Searching crystals that contain selenium for a given effective electron mass

To find which of 11 crystals that contain selenium reaches an effective electron mass of 0.11 mₑ (within 0.01 mₑ), I calculated candidates one after the other using LDA in CP2K. Relaxation of the structures was done earlier, with r2SCAN. From calculations done before, the minimum direct gap of each candidate is as follows:

| candidate | structure | minimum direct gap (eV) |
|---|---|---|
| Cd5SeS4 | Imm2 | 0.578 |
| MgZn3CdSe5 | Imm2 | 0.961 |
| ZnCdSe2 | P-4m2 | 0.518 |
| ZrSnSe2S2 | P-4 | 1.034 |
| Zn3PbTe2Se2 | Pm | 1.004 |
| Cd5Se2S3 | Cm | 0.499 |
| MgCu2SiSe4 | Pmn2_1 | 0.688 |
| Cd5Te4Se | I-4 | 0.425 |
| CaMg2ZnCd2Se6 | Cm | 1.230 |
| Rb2Se | antifluorite | 1.982 |
| K2Na2H4SeS3 | Cm | 2.497 |

Earlier results for crystals that contain selenium show that those with a larger minimum direct gap mostly have a larger effective electron mass as well, so I used that to guide the choice. Starting with Cd5Te4Se, I got an effective electron mass of 0.04 mₑ. To bring the value up, I chose MgCu2SiSe4, with a larger minimum direct gap of 0.688 eV, and it gave 0.11 mₑ. This one fits, and the search ended after two runs.